# Locating the pressure at which SrAl2SnO6 (I-42m) reaches a target lattice parameter c

We search for the pressure at which the lattice parameter c of SrAl2SnO6 (I-42m) reaches 7.357 Å within 0.001 Å, using PET-MAD-S 1.6 calculations in UPET 0.3.1. The available settings are limited to 0, 2, 4 and 6 GPa.

A first run at 2 GPa gives a value of 7.365 Å.

We know that pressure usually shortens the lattice parameters. As the present value is too high, the search continues with 6 GPa and obtains 7.349 Å.

A straight line through the last two runs reaches the target at about 4.0 GPa. The nearest available setting is 4 GPa, which gives 7.357 Å.

This lies within the tolerance of the target, and the search ends here.